The question here is at which biaxial strain in the (0001) plane the strain normal to the plane of In6WO12 (R-3) reaches -1.238 %, within 0.100 %. Calculations with PBEsol in VASP 6.6.1 are used to answer it. Calculations are available only at the following settings: -1.5, -0.75, +0.75 and +1.5 %.

The first run, at -0.75 %, gives 0.673 %. With the result too high, we can rely on a simple physical fact: a crystal that is stretched in a plane usually gets thinner across it. The setting that this suggests next is +1.5 %, and it gives -1.266 %. With that, the target is met within the tolerance, and the search ends. Interpolated between the runs, the setting for exactly -1.238 % is about +1.468 %.